Calculations with HSE06 in the unnamed plane-wave code are used to find the pressure that brings the change in volume per atom of Au5Sn (R32) to −5.4 %, within 0.6 %. Calculations are available only at the following settings: 5, 10, 15 and 20 GPa.

The first run, at 5 GPa, gives −3.6 %.

Because the first setting lay at the limit of the range and the value came out too high, only one side is left to search. The run at 10 GPa gives −6.4 %. The target of −5.4 % falls between the results for 5 GPa and 10 GPa, which are neighbours among the available settings. Neither result is within the tolerance, so the search ends without a match. The nearest value, −6.4 %, comes from 10 GPa, and linear interpolation places the target at about 8.2 GPa.